For AlGaIn2S6 (P-6m2), the question was at which pressure its lattice parameter c would equal 15.07 Å, to within 0.01 Å. Runs with PET-OMAD-S in UPET 0.3.1 were made to answer it. The calculations were restricted to the settings 0, 1, 2 and 4 GPa, and no other values were accessible.

The first value obtained, at 0 GPa, was 15.31 Å. The value so far was too high. Since pressure usually shortens the lattice parameters, the next run used 1 GPa, which gave 15.25 Å. A straight line through the last two runs reached the target at about 4.0 GPa. The nearest available setting was 4 GPa, which gave 15.07 Å. That value was close enough to 15.07 Å, and no further runs were made. In total the search took three runs.